For Sn4Se3S5 (single layer), the share of Sn replaced by Ge is varied until the film height reaches 3.35 Å, within 0.01 Å. Each value comes from PBEsol in GPAW. Runs are restricted to 0, 25, 50, 75 and 100 %, and no other settings can be requested.

At 0 %, the calculation gives 3.38 Å.

50 % is tried next and gives 3.28 Å. It was the only direction left, because the first run used an extreme setting and its value was too high.

A linear estimate from the last two points puts the target near 15 %. We run at 25 %, the closest setting, and get 3.35 Å.

This meets the target of 3.35 Å within tolerance, and the search ends after three runs in total.

For reference, the runs described above are listed here in order of execution.

```
share replaced (%),height (Å)
0,3.38
50,3.28
25,3.35
```